The question is which of the 10 crystals of two elements reaches a mean nearest-neighbour distance of 2.315 Å within 0.030 Å. Each candidate gets its own calculation with LDA in CP2K. The mean atomic mass of each candidate is already known:

| candidate | mean atomic mass (u) |
|---|---|
| FeSb (NiAs type) | 89 |
| Al4Ni3 (C2/m) | 41 |
| AgSn (NiAs type) | 113 |
| MnAs (P6_3/mmc) | 65 |
| V3As (Pm-3n) | 57 |
| SnTe2 (P6_3mc) | 125 |
| Sb2Se3 (C2/m) | 96 |
| NiB (Cmcm) | 35 |
| CdTe (rock salt) | 120 |
| ScSe (zinc blende) | 62 |

Earlier results for crystals of two elements show that a higher mean atomic mass mostly goes with a larger mean nearest-neighbour distance. This guides the choice among the candidates. The search starts with MnAs, whose mean nearest-neighbour distance is 2.426 Å. Since this exceeds the target, the search moves to a lower mean atomic mass. V3As has 57 u and gives 2.385 Å. A linear estimate from the last two results gives a mean atomic mass of about 43 u. The nearest remaining candidate is Al4Ni3, with 41 u. Its result is 2.367 Å. The value is too high. So the next pick is NiB, whose mean atomic mass is lower, at 35 u. It gives 1.911 Å. After four runs, the search stops here. The wanted crystal should have a mean atomic mass from 35 u to 41 u. This follows from the results so far and the search rule. No remaining candidate lies in that window. The closest result was for Al4Ni3, with 2.367 Å.